# Biaxial strain in the (0001) plane needed to reach a target band gap in GeBi4Te7 (P-3m1)

Using rev-vdW-DF2 in VASP, we determine at which biaxial strain in the (0001) plane the band gap of GeBi4Te7 (P-3m1) comes to 0.34 eV, within 0.01 eV. The data set covers the settings 0, +1, +2 and +3 % and no others.

We begin at +2 %, where the calculation gives 0.29 eV. Since the result is too low and a single run gives no direction, the next calculation is at +1 %. The result is 0.34 eV. The value is within the tolerance, which completes the search after two runs.